**Search of crystals that contain silicon for a given longitudinal speed of sound**

Which of 15 crystals that contain silicon has a longitudinal speed of sound of 6.884 km/s, within 0.100 km/s? Candidates are calculated one by one with PET-OMAD-S in UPET. For each candidate, volume per atom is already known from earlier calculations:

| candidate | volume per atom (Å³) |
|---|---|
| Si7Ge5 (P3m1) | 21.03 |
| Zn2Si2As3P (C2) | 20.67 |
| TiMoSi (Fmmm) | 14.52 |
| LaNi2Si2 (I4/mmm) | 15.84 |
| AlAgSiTe4 (I-4) | 29.57 |
| Si2Ge3Pb (Pmn2_1) | 24.21 |
| AlRu3Si2 (P-3m1) | 12.46 |
| Si5GeSn2 (P1) | 23.52 |
| Si3Ge (P3m1) | 20.59 |
| HfTiSi4 (F222) | 14.88 |
| Hf3Ti2SiC6 (P31m) | 13.09 |
| ZrHfSi4 (P-1) | 16.10 |
| HfSiC2 (P-4m2) | 12.92 |
| ScInSi2O7 (C2) | 11.78 |
| Ti3Mo3Si4 (Amm2) | 14.32 |

Guide for the selection: in earlier results for crystals that contain silicon, volumes per atom and longitudinal speeds of sound mostly move in opposite directions.

First candidate: Zn2Si2As3P. Longitudinal speed of sound: 5.541 km/s. Result too low. Next candidate Ti3Mo3Si4, volume per atom 14.32 Å³, smaller than before. Result 7.212 km/s. Linear estimate: volume per atom near 15.57 Å³. LaNi2Si2, at 15.84 Å³, is nearest among those left and gives 5.461 km/s. Straight-line estimate for volume per atom: 14.60 Å³. Of the remaining crystals, TiMoSi (14.52 Å³) comes closest. Result 6.836 km/s. This crystal is the one the search was looking for.